## Locating a wanted mean nearest-neighbour distance among crystals of space group I4/mmm that contain oxygen

This entry identifies which of 14 crystals of space group I4/mmm that contain oxygen has a mean nearest-neighbour distance of 2.22 Å, within 0.03 Å. It calculates the mean nearest-neighbour distance for one candidate at a time with PBEsol in VASP. Each candidate comes with a known mean atomic mass, given below.

| candidate | mean atomic mass (u) |
|---|---|
| Ba3SeO2 | 87 |
| Zn2CdO3 | 49 |
| Cs2NiO2 | 71 |
| Gd2YO2 | 87 |
| Ce2SbO2 | 87 |
| Sr3Mn2Br2O5 | 51 |
| Ba2Fe2Se2Cl2O | 70 |
| Na2BeO2 | 17 |
| Hf2Pb3O7 | 91 |
| Ba3Sn2O7 | 63 |
| Na5In3O4 | 44 |
| La4Fe3O10 | 52 |
| Ba2In2O5 | 65 |
| NbO2 | 42 |

The search relies on a trend from earlier results for crystals of space group I4/mmm that contain oxygen: where the mean atomic mass is higher, the mean nearest-neighbour distance is mostly larger as well.

1. The first candidate is Ba3SeO2. Its mean nearest-neighbour distance is 2.71 Å.
2. Since the value lies above the target, the search picks Zn2CdO3, whose mean atomic mass of 49 u is lower. It gives 2.10 Å.
3. By a linear estimate, the target corresponds to a mean atomic mass of about 56 u. Of the candidates left, La4Fe3O10 with 52 u comes closest and returns 2.08 Å.
4. The step to La4Fe3O10 goes the wrong way despite the rule of thumb. The mean atomic mass guides the search only roughly. Since the value lies below the target, the search picks Ba3Sn2O7, whose mean atomic mass of 63 u is higher. It gives 2.23 Å.

With this match, the search concludes after four runs.